**Identification of a crystal with a specified maximum zone-centre phonon frequency without LO shift among crystals of space group R3m that contain sulfur**

Among 11 crystals of space group R3m that contain sulfur, a crystal with a maximum zone-centre phonon frequency without LO shift of 321 cm⁻¹ ± 6 cm⁻¹ is sought. Candidates are calculated one after another using UPET at the PET-MAD-S 1.6+D3(BJ) level.

The mean atomic mass of each candidate is already known and is listed below.

```
candidate    mean atomic mass (u)
KGaTeS                         67
Cd7Se2S5                       79
Mg7Se3S4                       38
LiGaTeS                        59
NaGaTeS                        63
Zn2Cd3Se2S3                    72
Ga4TeSe2S                      75
Zn2CdHgS4                      72
Hg7Se3S4                      126
Cd3Hg2Se2S3                    99
Mg5Se2S3                       38
```

In earlier results for crystals of space group R3m that contain sulfur, the mean atomic mass and the maximum zone-centre phonon frequency without LO shift mostly move in opposite directions: a higher mean atomic mass goes with a lower maximum zone-centre phonon frequency without LO shift. This trend is used in selecting the next candidate.

A first calculation for Zn2CdHgS4 gave a maximum zone-centre phonon frequency without LO shift of 339 cm⁻¹.

Since the value was above the target, Cd7Se2S5 was tried next, with a higher mean atomic mass of 79 u. The result was 302 cm⁻¹.

A straight line through the last two results put the target at a mean atomic mass of about 75 u. Of the remaining candidates, Ga4TeSe2S came nearest (75 u) and gave 320 cm⁻¹.

With this result inside the tolerance, the search among the crystals was concluded after three runs.